This search runs through 9 crystals that contain gold one by one. It stops at a maximum zone-centre phonon frequency without LO shift of 251.28 cm⁻¹, within 8.00 cm⁻¹. All calculations use PET-MAD-S 1.6 in UPET.

Earlier calculations supply the mean nearest-neighbour distance for each candidate. The table below gives them.

```json
[
  {"candidate": "Cu2AuAsTe4", "structure": "P-42m", "mean nearest-neighbour distance (Å)": 2.598},
  {"candidate": "LiCdAuSn", "structure": "F-43m", "mean nearest-neighbour distance (Å)": 2.912},
  {"candidate": "Ba2AuPtAs2", "structure": "P-6m2", "mean nearest-neighbour distance (Å)": 2.852},
  {"candidate": "Au4PF", "structure": "P-43m", "mean nearest-neighbour distance (Å)": 2.217},
  {"candidate": "Ga2CuAuS4", "structure": "I-4", "mean nearest-neighbour distance (Å)": 2.320},
  {"candidate": "AuHgPbAs2", "structure": "Cm", "mean nearest-neighbour distance (Å)": 2.714},
  {"candidate": "AuSn2Bi", "structure": "P-3m1", "mean nearest-neighbour distance (Å)": 2.942},
  {"candidate": "CuAgAu2Sn2", "structure": "Immm", "mean nearest-neighbour distance (Å)": 2.746},
  {"candidate": "Au3AsSe4", "structure": "I-42m", "mean nearest-neighbour distance (Å)": 2.512}
]
```

Earlier results for crystals that contain gold show a trend. Those with a larger mean nearest-neighbour distance mostly have a lower maximum zone-centre phonon frequency without LO shift. This guides the choice. The first candidate is Au4PF. Its maximum zone-centre phonon frequency without LO shift comes out at 444.04 cm⁻¹. The result is too high. Next is AuHgPbAs2, with a larger mean nearest-neighbour distance (2.714 Å). It gives 247.50 cm⁻¹. This is the crystal that was looked for. The search took two runs.